To locate the pressure that brings the lattice parameter a of Si (diamond) to 5.3989 Å (tolerance 0.0060 Å), we carried out a series of PET-MAD-S 1.6 calculations with UPET 0.3.1. Calculations are available only at the following settings: 0, 1.5, 3, 4.5 and 6 GPa.

The first run, at 3 GPa, gives 5.3870 Å. Because pressure usually shortens the lattice parameters, a value that is too low indicates on which side the target lies. The next run was therefore made at 0 GPa and yielded 5.4449 Å. Since the target falls between the values obtained at 0 GPa and 3 GPa, we chose 1.5 GPa, which lies between them. This yields 5.4147 Å. Although the target of 5.3989 Å is bracketed by the results at the adjacent settings 1.5 GPa and 3 GPa, neither result lies within the tolerance. Of the two, 3 GPa comes closest, giving 5.3870 Å. Interpolating linearly between them places the target near 2.4 GPa.

All of the calculations discussed in this section are listed below in the order of execution.

```
pressure (GPa)   a (Å)
3               5.3870
0               5.4449
1.5             5.4147
```